Which of 13 films with (010) faces has a density of states near the Fermi level of 0.922 states/eV per atom, within 0.030 states/eV per atom? We calculate the density of states near the Fermi level with PBEsol in VASP, one candidate at a time.

Here is the mean nearest-neighbour distance of each candidate, as found in earlier calculations.

| candidate | crystal structure | film | mean nearest-neighbour distance (Å) |
|---|---|---|---|
| Si3Sn2C(010) | Imm2 | 5.9 Å | 2.20 |
| HfIn(010) | Pnma | 4.1 Å | 2.86 |
| PdPtSiGe(010) | Pmc2_1 | 18.3 Å | 2.44 |
| TiTaSi4(010) | Amm2 | 5.3 Å | 2.49 |
| Ti2Mo2CN(010) | Imm2 | 4.2 Å | 2.04 |
| Ti5VC6(010) | C2/m | 13.6 Å | 2.07 |
| HfMoSi(010) | Pnma | 5.2 Å | 2.57 |
| HfTa2C3(010) | Immm | 9.0 Å | 2.16 |
| NaLaZn2Ag2(010) | Cm | 4.7 Å | 2.75 |
| WP2(010) | Cmc2_1 | 5.6 Å | 2.30 |
| MnW(010) | Cmmm | 10.7 Å | 2.54 |
| CsRb3K2(010) | – | 13 Å, K at the surface | 4.83 |
| PtRu5(010) | Pmmn | 6.4 Å | 2.59 |

Earlier results for films with (010) faces show that those with a larger mean nearest-neighbour distance mostly have a higher density of states near the Fermi level. We use this to guide the choice.

First up is NaLaZn2Ag2(010), with a density of states near the Fermi level of 0.649 states/eV per atom. The result is too low. We move to a larger mean nearest-neighbour distance and take HfIn(010) (2.86 Å). It gives 0.895 states/eV per atom. That is close enough to 0.922 states/eV per atom. This crystal is the one we wanted.